The minimum direct gap of AlAgO2 (P6_3/mmc) is calculated at several values of biaxial strain in the (0001) plane with PBE0@PBE in GPAW, until it reaches 5.01 eV to within 0.01 eV. The crystal structures were relaxed beforehand with PBEsol. Results can only be obtained for 0, +1.5, +3 and +4.5 %.

A first run at 0 % yields 4.95 eV. With the first result too low at an end of the range, only one side of the settings was left to try. Setting +1.5 % came next and yielded 4.98 eV. A straight line through the last two runs reaches the target at about +3.0 %. The nearest available setting is +3 %, which gives 5.01 eV. This lies within the tolerance, so the search ends here.